The maximum atomic spin moment across crystals of space group P2/m and the choice of a candidate

The aim of this numerical experiment is to find, among 8 crystals of space group P2/m, one whose maximum atomic spin moment is 0.8 μB within 0.1 μB. The maximum atomic spin moment is calculated with LDA (VWN) in FLEUR, one candidate at a time. Before these calculations, the crystal structures had been relaxed with PBE. The starting point is the density of states near the Fermi level of the candidates, taken from earlier calculations and given in the following table.

| candidate | DOS within 0.2 eV of the Fermi level (states/eV per atom) |
|---|---|
| Ni2PdPt | 1.704 |
| CoNi2Pt | 1.442 |
| Ni5Pt | 1.773 |
| MnCu5 | 0.482 |
| MnNi2Pt | 0.981 |
| Fe2CoCu | 0.958 |
| MnFe2CoNi2 | 0.868 |
| FeNi2Pt | 1.147 |

Among crystals of space group P2/m, a higher density of states near the Fermi level has in earlier results mostly gone together with a smaller maximum atomic spin moment. The search uses this to decide which candidate to try.

We begin with MnFe2CoNi2, and the calculation gives 3.0 μB.

The result is above the target, so we continue with Ni5Pt, a candidate with a higher density of states near the Fermi level (1.773 states/eV per atom), and obtain 0.7 μB.

The crystal therefore matches the target within the tolerance and is the one the search was looking for.